Matching a target Young's modulus within crystals that contain oxygen

Question: which of 12 crystals that contain oxygen has a Young's modulus of 32 GPa, within 4 GPa? The Young's modulus is calculated with rVV10 in the unnamed plane-wave code, one candidate at a time. The table lists the mean nearest-neighbour distance of each candidate, as known from earlier calculations.

\begin{tabular}{lrr}
\hline
candidate & structure & mean nearest-neighbour distance (Å) \\
\hline
NiIClO8 & R3 & 1.679 \\
MgH2O2 & P-3m1 & 1.199 \\
NiH2O2 & P-3m1 & 1.200 \\
VCuH4O4 & P-1 & 1.178 \\
PtSO & P3m1 & 2.248 \\
CO2 & Pa-3 & 1.172 \\
AlGa2InO6 & Cm & 1.905 \\
MoO3 & Pnma & 1.777 \\
SnO & Pmn2\_1 & 2.167 \\
WMoO6 & Pmn2\_1 & 1.791 \\
Nb2O5 & C2/m & 1.876 \\
La2MnCdO6 & R-3 & 2.057 \\
\hline
\end{tabular}

Earlier results for crystals that contain oxygen show that a larger mean nearest-neighbour distance mostly goes with a higher Young's modulus, which guides the choice.

The first candidate, NiH2O2, gives 97 GPa. The result is too high. Next comes CO2, whose mean nearest-neighbour distance is smaller (1.172 Å). It gives 13 GPa. To go up, the next choice is MgH2O2, whose mean nearest-neighbour distance of 1.199 Å is larger. It gives 96 GPa. This is too high. The next candidate should have a smaller mean nearest-neighbour distance. VCuH4O4, at 1.178 Å, gives 32 GPa. With this result the search has found its crystal, after four runs.